So here's the problem: for Ge4TeSe2S (Pm), what biaxial strain in the (001) plane gives an in-plane stress of 1.63 GPa, to within 0.20 GPa? We'll work it out with rev-vdW-DF2 calculations in VASP. Runs exist for -2, -1, +1 and +2 %. Those are the only settings we can pick from.

The first run, at +1 %, gives 0.83 GPa. The value so far is too low. We know that more stretching needs more tensile stress, so the next setting should lie on the side that corrects this. That points to +2 %, which gives 1.54 GPa. This result is within the tolerance, which ends the search.